Finding the share of Ti replaced by Hf that gives TiO2 (rutile) a wanted lattice parameter c

At which share of Ti replaced by Hf does TiO2 (rutile) have a lattice parameter c of 3.019 Å, within 0.010 Å? We answer this question with PBE0 calculations in the unnamed plane-wave code. The calculations are possible at 0, 25, 50, 75 and 100 % and at no other setting.

We begin with a run at 0 %, which gives 2.944 Å. I start at one end of the range, and the result falls short. This leaves settings on one side only. With 50 %, the value becomes 3.086 Å. Drawing a straight line through the last two results, we place the target at about 26 %. At 25 %, the nearest setting we can use, the result is 3.019 Å. This meets the target of 3.019 Å within the tolerance, and the search finishes after three runs.